For TaNbAg2O6 (R3) I look for the biaxial strain in the (0001) plane that brings the band gap to 1.734 eV within 0.020 eV. The runs are PBEsol calculations done in VASP. Only the settings -2, -1, 0, +1 and +2 % are open to calculation.

At 0 % the result is 1.619 eV.
Too low. To find the direction I need a second point, and at +2 % I obtain 1.831 eV.
Drawing a straight line through the two latest results, I expect the target at roughly +1.1 %. The nearest setting I can use is +1 %. It gives 1.729 eV.
This result lies close enough to 1.734 eV, and the search ends after three runs.